We want to find the strain along [11-20] under uniaxial stress at which PbBi4Te7 (P-3m1) attains a volume per atom of 33.598 Å³, to within 0.010 Å³. This is done with a series of calculations using PBE+D3(BJ) in VASP. Runs can be made at 0, +0.8, +1.6 and +2.4 %, but not at values in between or beyond these.

A first calculation at +1.6 % returns 33.767 Å³. The result up to this point is too high. It is known that stretching a crystal usually gives it more volume, so the setting has to be shifted accordingly, and with +0.8 % the calculation gives 33.680 Å³.

The linear estimate based on the two most recent runs is about +0.05 %. Since 0 % is the nearest setting available, we calculate there and find 33.600 Å³. This lies within the tolerance of the target, so the search ends here.